Adjusting thickness of a film with (001) faces to reach a target electron affinity in RbReO4 (I4_1/a)

The aim is to find the thickness of a film with (001) faces that brings the electron affinity of RbReO4 (I4_1/a) to 3.10 eV, within a tolerance of 0.01 eV. The calculations are carried out with PBEsol in the unnamed plane-wave code. Calculations could be carried out only at the following settings: 6.5, 9.7, 13 and 16.2 Å.

At 13 Å, the result was 3.25 eV. The value exceeds the target, and one run alone does not indicate the direction. A second run at 9.7 Å gave 3.23 eV.

The last step went in the right direction but not far enough. The next run, at 6.5 Å, gave 3.09 eV. This result falls within the accepted tolerance around the target of 3.10 eV. No further setting was tested.

The table below records each of these runs in the sequence in which it was performed.

```
thickness (Å)  electron affinity (eV)
13                               3.25
9.7                              3.23
6.5                              3.09
```